Here the search runs over 10 films with (10-10) faces, seeking a maximum atomic spin moment of 2.98 μB within 0.10 μB. We compute one candidate at a time, with PBEsol in VASP 6.6.1. The following table collects the mean nearest-neighbour distance of the candidates, as found in earlier calculations.

\begin{tabular}{lrrr}
\hline
candidate & crystal structure & film & mean nearest-neighbour distance (Å) \\
\hline
Ta3Mo2N5(10-10) & – & 8 Å, Mo at the surface & 2.0549 \\
CoNi(10-10) & R-3m & 3.5 Å & 2.3493 \\
Mg4CuO5(10-10) & – & 14 Å, Cu at the surface & 1.9254 \\
FePd(10-10) & NiAs type & 7.0 Å & 2.5394 \\
NiPd(10-10) & R-3m & 6.1 Å & 2.4606 \\
CrSb(10-10) & NiAs type & 3.4 Å & 2.6387 \\
NbFe2(10-10) & P6\_3/mmc & 4.1 Å & 2.4268 \\
CoAg(10-10) & NiAs type & 9.2 Å & 2.4878 \\
MnCrTe2(10-10) & P-3m1 & 3.5 Å & 2.7445 \\
Mn3FeTe4(10-10) & P-3m1 & 10.6 Å & 2.6338 \\
\hline
\end{tabular}

We choose with a rule drawn from earlier results for films with (10-10) faces: a larger mean nearest-neighbour distance mostly means a larger maximum atomic spin moment.

1. We calculate NiPd(10-10) first and obtain 0.87 μB.
2. The result lies below the target. We therefore move to MnCrTe2(10-10), with a larger mean nearest-neighbour distance of 2.7445 Å, and obtain 3.73 μB.
3. Fitting a straight line to the last two results gives a mean nearest-neighbour distance of about 2.6701 Å for the target. The best match left is CrSb(10-10), with 2.6387 Å, and it gives 3.08 μB.

Since the result lies within the tolerance, this is the crystal sought and no further candidates need checking.